### Matching a wanted ionisation energy among films that contain silicon

The goal is a crystal with an ionisation energy of 5.04 eV, within 0.10 eV, from a pool of 10 films that contain silicon. Calculations with LDA, run in VASP, check the candidates one by one. These calculations start from structures that had already been relaxed with r2SCAN.

The table shows the band gap for every candidate, taken from earlier calculations.

| candidate | crystal structure | film | band gap (eV) |
|---|---|---|---|
| Si3Ge4C(11-20) | P3m1 | 3.7 Å | 0.7 |
| Si3Sn(110) | C2/m | 11.6 Å, H-capped | 1.1 |
| MgSiN2(11-20) | R-3m | 4.2 Å | 0.5 |
| SiO2(110) | rutile | 14.8 Å | 3.9 |
| Si2Ge(010) | Imm2 | 11.7 Å, H-capped | 0.9 |
| SrGaSiH(11-20) | P3m1 | 8.3 Å | 0.5 |
| SiC(11-20) | wurtzite | 6.2 Å, H-capped | 3.3 |
| Y2Si2O7(010) | P2_1/c | 16.2 Å | 4.1 |
| SiGe2(101) | I4_1/amd | 3.9 Å, H-capped | 1.9 |
| Al2SiGeO7(010) | Cm | 11.8 Å | 2.9 |

Within films that contain silicon, earlier results link a larger band gap to a higher ionisation energy in most cases. That link steers the choice. Calculated first, Al2SiGeO7(010) yields an ionisation energy of 7.35 eV. The value is above the target, so the next choice is MgSiN2(11-20), with a smaller band gap of 0.5 eV, and it gives 4.25 eV. A straight-line estimate from the last two runs calls for a band gap of around 1.1 eV. Next comes Si3Sn(110), the nearest remaining candidate at 1.1 eV, which gives 4.91 eV. That is too low, so the next candidate should have a larger band gap: SiGe2(101), at 1.9 eV. It gives 5.04 eV. The value lies within the tolerance, which makes this crystal the answer to the search.